### Finding the strain along [001] under uniaxial stress that gives PbTe (rock salt) its target band gap

We want the strain along [001] under uniaxial stress at which the band gap of PbTe (rock salt) comes to 0.757 eV, give or take 0.001 eV. Calculations with RPBE in ABINIT should tell us. The geometries were taken as relaxed with PBEsol, a different method from the one used for these results. Keep in mind that the calculations can only be done at -2.4, -1.2, 0, +1.2 and +2.4 %.

We start at 0 % and get 0.735 eV. This falls short of the target, but from one run the direction is unclear. A run at -2.4 % gives 0.640 eV. Since the result moved the wrong way, we go to the other side, at +1.2 %, and get 0.754 eV. We are heading the right way, just not far enough yet. At +2.4 % the result is 0.757 eV. Close enough to the target of 0.757 eV, so we are done after four runs.

All of the runs mentioned so far are summarised below, in the sequence in which they were made.

```
strain (%)  band gap (eV)
0                   0.735
-2.4                0.640
1.2                 0.754
2.4                 0.757
```